Which of 12 crystals of four elements has a longitudinal speed of sound of 3.69 km/s, to within 0.20 km/s? Calculations with PET-MAD-S 1.6 in UPET 0.3.1, one candidate at a time, answer this.

The table below lists the volume per atom for each candidate, taken from earlier calculations.

| candidate | structure | volume per atom (Å³) |
|---|---|---|
| Mg6TeSeS4 | P3m1 | 24.9 |
| NaLuSeS | I4_1md | 22.4 |
| AgPtW3Mo3 | Pmmm | 15.6 |
| LiCuBrCl | P3m1 | 21.4 |
| Ca3Ag3SbP2 | P-6 | 21.5 |
| ZnCd2HgSe4 | Cm | 27.4 |
| Al3B2As3P2 | R3m | 18.2 |
| Sc2Al3InN6 | Amm2 | 10.1 |
| Zr2Nb3C2N3 | I4mm | 11.6 |
| Ga3InSb2P2 | R3m | 25.9 |
| CaCdBiF | P4/nmm | 22.7 |
| ZnAg2SnS4 | Pmn2_1 | 23.0 |

Earlier results for crystals of four elements show that those with a larger volume per atom mostly have a lower longitudinal speed of sound, which guides the choice.

We start with CaCdBiF, which gives 3.26 km/s.

This is below the target, so we move to a crystal with a smaller volume per atom, namely LiCuBrCl (21.4 Å³), which gives 3.76 km/s.

The result meets the target of 3.69 km/s, so this is the crystal we wanted.